## Crystals that contain bismuth screened for a target effective hole mass

A crystal with an effective hole mass of 0.517 mₑ (tolerance 0.100 mₑ) is sought among 11 crystals that contain bismuth. Each candidate is calculated in turn, using PBE in CP2K 2026.2.

From earlier calculations, the band gap is available for every candidate. These values are tabulated below.

```
candidate	structure	band gap (eV)
CsBi	P2_1/c	0.31
LuScAlBiO6	R3	2.49
Al5Bi2Sb3	R3m	0.45
LiBiO2	R-3m	1.14
LaSc2BiO6	R32	1.69
LaAl2BiO6	P-3m1	2.17
BaSrMg4Bi4	P-3m1	0.41
Tl3BiF6	Fm-3m	1.77
KScTaBiO6	P4mm	1.69
Al3BiO6	Cm	0.38
CrBi2O6	I-42m	2.36
```

Previous results show that, for crystals that contain bismuth, the band gaps and effective hole masses mostly rise together: a larger band gap goes with a larger effective hole mass. The choice was made accordingly.

First run, LaSc2BiO6: effective hole mass 3.022 mₑ.

Above target, hence a candidate with a smaller band gap: Al3BiO6 (band gap 0.38 eV) gives 2.262 mₑ.

This is too high, so a crystal with a smaller band gap is taken next: CsBi, with 0.31 eV. It gives 0.483 mₑ.

This crystal is the one sought, and the search ends here.